**Target density in crystals that contain iodine**

We search 9 crystals that contain iodine for a density of 6.03 g/cm³, within 0.06 g/cm³. One candidate is calculated at a time, with LDA in VASP 6.6.1. Known mean atomic mass of each candidate:

| candidate | structure | mean atomic mass (u) |
|---|---|---|
| LiI | rock salt | 66.9 |
| AsPI6 | R3 | 108.4 |
| MgSn2I3Br3 | P31m | 98.0 |
| SbI | NiAs type | 124.3 |
| LiICl2 | R-3m | 51.2 |
| MgSn2I3Br3 | P-31m | 98.0 |
| RbNaPb2I6 | P4/mmm | 128.4 |
| CdI2 | P3m1 | 122.1 |
| NaLaI4 | Pmc2_1 | 111.6 |

For crystals that contain iodine, earlier results link the two properties. Those with a higher mean atomic mass mostly have a higher density. The next candidate is chosen on this basis.

Candidate 1 is MgSn2I3Br3 (P-31m), with a result of 4.96 g/cm³. Too low. We pick a candidate with a higher mean atomic mass, CdI2 (122.1 u). The result is 6.06 g/cm³. The search is complete. This is the crystal it was looking for.